This search looks for the thickness of a film with (10-10) faces that brings the density of states near the Fermi level of AlW2N (P6_3/mmc) to 0.61 states/eV per atom within 0.01 states/eV per atom. All runs use PBEsol in SIESTA 5.4.2. Structures used here come from an earlier relaxation with PBE. Runs are possible at 4.9, 7.4, 9.8 and 12.3 Å only, so the answer has to be one of these settings.

The first run, at 9.8 Å, gives 0.53 states/eV per atom.

Since the value is below the target and a single run gives no direction, a second run follows at 7.4 Å, giving 0.61 states/eV per atom.

Here the target of 0.61 states/eV per atom is met within the tolerance, after two runs in total.